What share of Se replaced by Te puts the mean nearest-neighbour distance of SnSe2 (CdI2 type) at 3.05 Å? Within 0.02 Å is good enough. We try settings one by one with rVV10 in VASP. Runs are possible at 0, 16.7, 50, 83.3 and 100 %. That's the full list.

Let's begin at 50 %. We get 2.90 Å. The value is too low. To see which way it moves, we need a second run. At 83.3 % it's 3.01 Å. Draw a straight line through the last two runs. It hits the target at about 95 %. The nearest setting we can use is 100 %. There we get 3.12 Å. We cannot meet the target of 3.05 Å with any setting. The two neighbours 83.3 % and 100 % bracket it. Each one misses. The closer one is 83.3 %, at 3.01 Å. Straight-line interpolation gives about 89 %.

Let's put all the runs in one table, first to last.

```
share replaced (%),mean nearest-neighbour distance (Å)
50,2.90
83.3,3.01
100,3.12
```